Starting from 14 crystals of three elements, candidates were calculated one by one with BLYP in VASP to find one with a band gap of 1.896 eV, within 0.200 eV. The crystal structures had been relaxed with PBEsol before these calculations. Each candidate's mean atomic mass was known beforehand, as listed here.

```
candidate  structure  mean atomic mass (u)
LiGaS2        Pna2_1                  35.2
PbTeO3        P2_1/m                  76.6
TaSbO5            P1                  54.7
Y3AlO6            R3                  39.0
ZrGeO4        I4_1/a                  38.0
FeIr3Sn4          R3                 138.4
LaRu2Si2      I4/mmm                  79.4
Cu5Au3Sn8         Pm                 116.1
AlGa3O6           R3                  33.2
TaNb3N4         Imm2                  64.5
InCo2Cu           Cm                  74.1
InAgAu           R3m                 139.9
Al5Ga2As7         C2                  57.1
ZrSi2N4          R3m                  29.1
```

Among crystals of three elements, a higher mean atomic mass mostly went with a smaller band gap in earlier results, and the search made use of this.

The first candidate was ZrGeO4, with a band gap of 3.968 eV.

Since the value was too high, LaRu2Si2 was calculated next, as its mean atomic mass of 79.4 u was higher. The result was 0.000 eV.

A linear estimate from the last two results placed the target near a mean atomic mass of 59.6 u. The closest remaining candidate was Al5Ga2As7, at 57.1 u, which gave 1.475 eV.

The straight line through the two latest results met the target at a mean atomic mass of about 50.7 u, and TaSbO5, at 54.7 u, was the nearest candidate left. It gave 1.902 eV.

This crystal met the target of 1.896 eV and was therefore the one sought.